For 9 crystals of 5 elements, the question is which one has a volume per atom of 13.4 Å³ within 0.4 Å³. Runs use SevenNet-0 with SevenNet 0.13.0, one crystal at a time.

For every candidate the mean atomic mass is available beforehand:

| candidate | mean atomic mass (u) |
|---|---|
| BaSrHfTiO6 (Pmmm) | 55 |
| LaAg2BiSe2O2 (P4mm) | 94 |
| In4CoNi5AgPd (Pmm2) | 85 |
| NaLiMgGeO4 (Cm) | 24 |
| YAl2Ga2InN6 (Cm) | 40 |
| BaSr2PbHF7 (Pm) | 54 |
| Ba2Na4SrCaBi4 (C2/m) | 111 |
| Ba3SrZr2Pb2O12 (I4mm) | 64 |
| ZrHfSiGeO8 (I-4) | 42 |

Earlier results for crystals of 5 elements show that those with a higher mean atomic mass mostly have a larger volume per atom. This trend guides the choice of candidates, and it applies only to crystals of 5 elements.

The search begins with In4CoNi5AgPd, whose volume per atom comes out at 16.7 Å³. The result exceeds the target. Next is Ba3SrZr2Pb2O12, whose mean atomic mass is lower at 64 u, and it gives 15.7 Å³. Too high: the search moves to a lower mean atomic mass, choosing BaSrHfTiO6 (55 u). The result is 13.6 Å³. This crystal is the one sought, and the search ends after three runs.